### Exercise: matching a formation energy within a set of crystals that contain molybdenum

Among 13 crystals that contain molybdenum, we search for one with a formation energy of -0.44 eV/atom within 0.02 eV/atom, calculating each candidate separately with PBE+D3(BJ) in GPAW. From earlier calculations we already have the mean nearest-neighbour distance for every candidate:

```
candidate	structure	mean nearest-neighbour distance (Å)
TiWMo2S8	P3m1	2.41
W2Mo2Te5S3	Pm	2.53
MoSe2	R3m	2.53
ReMoSe2S2	Cm	2.43
TiMoTe4	Pmn2_1	2.73
VWMo2S8	P-6m2	2.39
MoSO	P4/nmm	2.25
NbWMoS6	Cm	2.41
Mo2SeS3	P-6m2	2.43
VMo3Se4S4	P3m1	2.43
CdMoTeO6	P-42_1m	1.87
ReMoSe2S2	C2/m	2.43
W2Mo2SeS7	P3m1	2.41
```

Since earlier results for crystals that contain molybdenum show that a larger mean nearest-neighbour distance mostly comes with a higher formation energy, the mean nearest-neighbour distance serves as a guide. To start, we take TiWMo2S8, which gives -1.06 eV/atom. Too low, then. Next is TiMoTe4, whose mean nearest-neighbour distance of 2.73 Å is larger, and it yields -0.41 eV/atom. Too high, then. Next is W2Mo2Te5S3, whose mean nearest-neighbour distance of 2.53 Å is smaller, and it yields -0.45 eV/atom. This is the crystal we were looking for, so the search ends.